Which of the elemental crystals has the maximum zone-centre phonon frequency without LO shift we want

Here we have 9 elemental crystals, and we want the one whose maximum zone-centre phonon frequency without LO shift is 492.36 cm⁻¹, give or take 10.00 cm⁻¹. The maximum zone-centre phonon frequency without LO shift of each candidate gets calculated with r2SCAN in VASP, one after the other.

So we start from what earlier calculations give for the mean nearest-neighbour distance of each candidate:

| candidate | structure | mean nearest-neighbour distance (Å) |
|---|---|---|
| Ir | Fd-3m | 2.683 |
| Ru | hcp | 2.642 |
| Si | Cmcm | 2.340 |
| Cu | P6_3/mmc | 2.526 |
| Ag | P6_3/mmc | 2.900 |
| Ni | hcp | 2.443 |
| Y | hcp | 3.554 |
| Zr | P6/mmm | 2.992 |
| Au | P6_3/mmc | 2.890 |

So for elemental crystals, earlier results say the mean nearest-neighbour distance and the maximum zone-centre phonon frequency without LO shift mostly move in opposite directions. A larger mean nearest-neighbour distance tends to mean a lower maximum zone-centre phonon frequency without LO shift, and we pick on that basis.

Our first calculation is for Y, which comes to 159.31 cm⁻¹. Below the target. Next is Cu, whose mean nearest-neighbour distance is smaller at 2.526 Å, giving 253.69 cm⁻¹. The result lies below the target. The next candidate therefore has a smaller mean nearest-neighbour distance, namely Si at 2.340 Å, and gives 536.54 cm⁻¹. If the change between the last two results were linear, the target would sit at a mean nearest-neighbour distance of about 2.369 Å. Among those left, Ni is closest at 2.443 Å. It gives 293.38 cm⁻¹. So this is where the search ends up after four runs. From the results so far and the rule we used to steer it, the crystal we want should have a mean nearest-neighbour distance between 2.340 Å and 2.443 Å, with 492.36 cm⁻¹ as the goal. None of the candidates we haven't tried yet falls inside that range. The closest result was for Si, at 536.54 cm⁻¹.